I searched for the share of Sb replaced by As at which the calculated longitudinal speed of sound of Al2GaInSb4 (Pm) equals 4.383 km/s within 0.030 km/s. All runs used PET-OMat-S in UPET. I could run the calculations only at the following settings: 0, 25, 50 and 75 %.

The first run, at 75 %, gave 4.556 km/s. At the extreme setting used first, the result came out too high. This left settings on one side only, and the following run, at 25 %, gave 4.206 km/s. According to a linear estimate, the target lies at about 50 %. The run at 50 %, as close to this as the settings allow, gave 4.377 km/s. Since this value lies within the tolerance, no further runs were needed, and the search took three runs in total.